## Which biaxial strain in the (001) plane brings Al2O3 (C2/m) to the target band gap?

We want the biaxial strain in the (001) plane that brings the band gap of Al2O3 (C2/m) to 4.538 eV, allowing 0.009 eV either way. Calculations with TPSS in VASP settle this. For the structures, we relied on a prior relaxation with PBE. The workflow supports runs at 0, +0.5, +1 and +1.5 % and at no other settings.

We start at +0.5 %, which gives 4.483 eV. Too low so far. Since one run gives no direction, we add a run at +1.5 % and get 4.359 eV. The linear estimate from the last two runs is about +0.06 %. The nearest setting we can use is 0 %, and it gives 4.541 eV. That is within the tolerance, so the search stops here.